Our target is a band gap of 1.791 eV for CsAu3O2 (P-3m1), within 0.007 eV, and the setting to vary is the biaxial strain in the (10-10) plane. Each run is a PBE calculation in VASP 6.6.1. The choice is limited, as the calculations can be carried out only at -2.25, -1.5, -0.75 and 0 %.

We begin at 0 %, which yields 1.925 eV. The search began at an extreme setting, and the result came out too high. That leaves settings on one side only. Trying -0.75 % next gives 1.883 eV. The linear estimate from the two latest runs is about -2.39 %. Running at -2.25 %, the nearest possible setting, gives 1.788 eV. That lies within the tolerance, and no further runs are needed.